Matching a target substitution energy within a set of gallium-doped crystals that contain sulfur

We calculate the substitution energy of 13 gallium-doped crystals that contain sulfur one by one with PBE in VASP until one reaches 0.32 eV within 0.06 eV.

Earlier calculations give the change in volume per atom of each candidate, as the following table lists.

```
candidate   crystal structure                      defect  change in volume (%)
Sn2Pb3SeS4                 Cm  Ga-doped, cell of 30 atoms                 -1.47
Cd3SeS2                  P3m1  Ga-doped, cell of 36 atoms                 -0.20
Mg2Zn2TeS3               Amm2  Ga-doped, cell of 32 atoms                  1.20
Ni3SnPbS2                R-3m  Ga-doped, cell of 28 atoms                 -2.69
Zn5SeS4                   I-4  Ga-doped, cell of 30 atoms                  1.61
Li2AlInS4                 I-4  Ga-doped, cell of 32 atoms                 -1.63
ZnHgS2                   P3m1  Ga-doped, cell of 36 atoms                  1.33
Cu2ZnSnS4                 I-4  Ga-doped, cell of 32 atoms                 -1.72
La2SnS5                  Pbam  Ga-doped, cell of 32 atoms                 -1.29
ZnCr2S4                spinel  Ga-doped, cell of 28 atoms                 -0.38
MnS                      R-3m  Ga-doped, cell of 28 atoms                  0.41
Sn4SeS7                   R3m  Ga-doped, cell of 24 atoms                 -2.16
Li2ZnSnS4                 I-4  Ga-doped, cell of 32 atoms                 -1.73
```

The choice follows a trend from earlier results for gallium-doped crystals that contain sulfur: where the change in volume per atom is larger, the substitution energy is mostly higher as well.

We calculate Ga-doped ZnHgS2 first and obtain 0.88 eV. The value exceeds the target, so we move to Ga-doped Cd3SeS2, whose change in volume per atom of -0.20 % is smaller. It gives 0.68 eV. The result is too high. A smaller change in volume per atom points to Ga-doped La2SnS5, with -1.29 %, and the calculation gives 0.36 eV. The result matches the target within the tolerance, which identifies this crystal as the one sought.